### Selection of a crystal by formation energy from crystals that contain mercury

Target: a formation energy of −0.701 eV/atom, within 0.040 eV/atom. Candidates: 12 crystals that contain mercury. Method: r2SCAN in VASP, one candidate per run. Each candidate has a mean nearest-neighbour distance from earlier calculations. These are listed below.

```json
[
  {"candidate": "CuAgHgSnSe4", "structure": "Aem2", "mean nearest-neighbour distance (Å)": 2.51},
  {"candidate": "CsHgAs3O6", "structure": "R3", "mean nearest-neighbour distance (Å)": 1.91},
  {"candidate": "MgCdHg2Se4", "structure": "Pmm2", "mean nearest-neighbour distance (Å)": 2.62},
  {"candidate": "MgCdHg2S4", "structure": "Pmm2", "mean nearest-neighbour distance (Å)": 2.50},
  {"candidate": "BaHg2AsP", "structure": "P4mm", "mean nearest-neighbour distance (Å)": 2.80},
  {"candidate": "Hg6SeS5", "structure": "P3m1", "mean nearest-neighbour distance (Å)": 2.58},
  {"candidate": "Zn5HgS6", "structure": "Pm", "mean nearest-neighbour distance (Å)": 2.35},
  {"candidate": "Cd2HgTe2S", "structure": "Imm2", "mean nearest-neighbour distance (Å)": 2.71},
  {"candidate": "Mg3Hg3Te5Se", "structure": "P3m1", "mean nearest-neighbour distance (Å)": 2.77},
  {"candidate": "CdHgSnSe3", "structure": "P3m1", "mean nearest-neighbour distance (Å)": 2.70},
  {"candidate": "Mg5HgSe2S4", "structure": "P3m1", "mean nearest-neighbour distance (Å)": 2.48},
  {"candidate": "CsHg4As3", "structure": "P4/mmm", "mean nearest-neighbour distance (Å)": 2.91}
]
```

The choice of the next candidate follows a trend from earlier results for crystals that contain mercury: where the mean nearest-neighbour distance is larger, the formation energy is mostly higher as well.

The search starts with Mg5HgSe2S4, which gives −1.352 eV/atom.

The value is too low. The candidate CsHg4As3 has a larger mean nearest-neighbour distance, 2.91 Å, and its result is −0.030 eV/atom.

A straight line through the last two results puts the target at a mean nearest-neighbour distance of about 2.69 Å. Of the remaining candidates, CdHgSnSe3 comes nearest (2.70 Å) and gives −0.359 eV/atom.

By a linear estimate, the target corresponds to a mean nearest-neighbour distance of about 2.48 Å. Among the remaining crystals, MgCdHg2S4 at 2.50 Å is closest. It gives −0.704 eV/atom.

The search ends with this crystal.